# Selection of a crystal with a given band gap from crystals that contain indium

The question is which of 15 crystals that contain indium has a band gap of 1.96 eV, within 0.08 eV. The band gap is calculated for one candidate at a time with LDA in Quantum ESPRESSO. For reference, formation energy is listed below for all candidates, taken from calculations made earlier.

| candidate | structure | formation energy (eV/atom) |
|---|---|---|
| In4Au3 | I4/mmm | -0.11 |
| AlGaIn6N8 | P3m1 | -0.45 |
| Al2Ga2In3P7 | R3m | -0.35 |
| Al2Ga3InN6 | Cm | -0.97 |
| AlGaIn4P3N3 | P3m1 | -0.22 |
| InAg2Sb | Pmm2 | 0.11 |
| ScGaIn2O6 | R3 | -2.45 |
| Al2Ga2InAs5 | R3m | -0.33 |
| AlIn2P3 | P-3m1 | -0.14 |
| ScAl6Ga3In2P12 | P1 | -0.48 |
| Ga5In3As8 | Amm2 | -0.25 |
| Al2InSb2As | I-4m2 | -0.19 |
| In2CuGeO6 | P-6m2 | -1.56 |
| SrIn2H2 | P-3m1 | -0.42 |
| Al3Ga2In3As8 | Pm | -0.32 |

Among crystals that contain indium, a higher formation energy has mostly been found together with a smaller band gap in earlier results. The choice of the next candidate was guided by this.

ScGaIn2O6 is calculated first, and its band gap comes out as 2.56 eV. With the result above the target, Al2Ga3InN6 is calculated next, as its formation energy of -0.97 eV/atom is higher. This yields 2.00 eV. With this, the sought crystal is found, and no further candidates were calculated.